**Step by step: reaching a chosen lattice parameter c in SiGe (P3m1) by changing the pressure**

Here we search for the pressure that gives SiGe (P3m1) a lattice parameter c of 12.672 Å, with a tolerance of 0.009 Å, by running PBEsol calculations in GPAW 26.7.0. Runs are available at 0, 1, 2 and 4 GPa and at no other settings.

A first calculation at 0 GPa yields 12.856 Å. It helps to recall that pressure usually shortens the lattice parameters. With the value too high, this points us toward 2 GPa, which gives 12.758 Å. Drawing a straight line through the last two results, we expect the target near 3.8 GPa. We run at 4 GPa, the closest setting we can use, and get 12.669 Å. This is within the tolerance of the target, so the search ends here after three runs.